At which biaxial strain in its plane does the mean nearest-neighbour distance of ScBiTe2S (single layer) reach 2.920 Å, within 0.002 Å? We answer this with PBE calculations in GPAW. Runs are restricted to 0, +1, +2 and +3 %, and no other settings can be requested.

The search begins at 0 %, with a result of 2.900 Å.

So far the result is too low. It is known that stretching a crystal usually moves its atoms apart, so +2 % is the next setting to try. It gives 2.920 Å. The result lies within the tolerance, and the search ends after two runs.